For Sr2ZrO4 (I4/mmm), we look for the biaxial strain in the (001) plane giving a band gap of 3.083 eV, accepting results within 0.010 eV. The calculations use RPBE in VASP. Only the settings 0, +0.8, +1.6 and +2.4 % are available for runs in this workflow.

We start at 0 %, which gives 3.199 eV.

The first run used a setting at the end of the available range, and its result was too high. Only settings on one side therefore remain, and the next to try is +1.6 %, which gives 3.058 eV.

The target lies between the results at 0 % and +1.6 %, so the next run is at +0.8 %, between the two. It gives 3.127 eV.

The workflow reports no suitable setting. The target, 3.083 eV, falls between the results of the adjacent settings +0.8 % and +1.6 %, and neither is within the tolerance. +1.6 % is the closer, giving 3.058 eV. A linear estimate puts the crossing at about +1.31 %.